### Search among crystals that contain barium for a specified value of the electronic permittivity

An electronic permittivity of 3.281, within 0.100, is sought among 8 crystals that contain barium. For this purpose, the candidates are calculated individually with Quantum ESPRESSO 7.5 at the PBEsol level. The geometries were not relaxed in these calculations but had been optimized earlier with PBE. For each candidate, the minimum direct gap has been obtained in earlier calculations. These values are collected in the table below.

```
candidate                  minimum direct gap (eV)
BaTiO3 (cubic perovskite)                    1.868
BaTiO3 (P4mm)                                2.339
BaZrO3 (cubic perovskite)                    3.321
BaBrF (P4/nmm)                               4.730
BaTiO3 (Amm2)                                2.894
BaTiO3 (R3m)                                 3.029
BaBrCl (P4/nmm)                              4.282
BaC2 (I4/mmm)                                2.230
```

Candidates were chosen with reference to earlier results for crystals that contain barium, which show that a larger minimum direct gap mostly goes with a lower electronic permittivity.

A first calculation is performed for BaTiO3 (cubic perovskite) and yields an electronic permittivity of 6.753. A crystal with a larger minimum direct gap is required because the result lies above the target. BaBrF, with a minimum direct gap of 4.730 eV, is calculated next and gives 3.263. As this value lies within the tolerance of the target, the search among the crystals was concluded with this candidate.